For CoNi2Si6 (Immm), the strain along [010] under uniaxial stress was sought at which the calculated transverse strain equals 0.42 % within 0.08 %. All runs used r2SCAN in VASP 6.6.1. At -2, -1, +1 and +2 %, and at no other setting, runs could be performed.

The first run, at -2 %, gives 0.75 %. It is known that a crystal that is stretched in one direction usually shrinks across it. With the current value too high, +1 % is chosen next and yields -0.39 %. A linear estimate from the last two points puts the target near -1.1 %, so the next run is at -1 %, the closest available setting. It yields 0.39 %. This lies within the tolerance, so the search ends here.